Using r2SCAN in VASP, runs on WMo (Cmmm) are made at several values of biaxial strain in the (010) plane until the volume per atom comes to 15.66 Å³, within 0.04 Å³. Only the settings -2, -1, 0, +1 and +2 % were available for the calculations.

The first run, at 0 %, gave 15.84 Å³. Given that stretching a crystal usually gives it more volume, a value that is too high indicates on which side the next setting should lie. Accordingly, -2 % was chosen and gave 15.48 Å³.

According to a linear estimate based on the last two runs, the target lies at about -1.0 %. The nearest possible setting is -1 %, and it gave 15.66 Å³. The run at -1 % gives 15.66 Å³, which satisfies the target. This concludes the search, which required three runs.

The runs described above are listed below in the order in which they were carried out.

```
strain (%)  volume per atom (Å³)
0                          15.84
-2                         15.48
-1                         15.66
```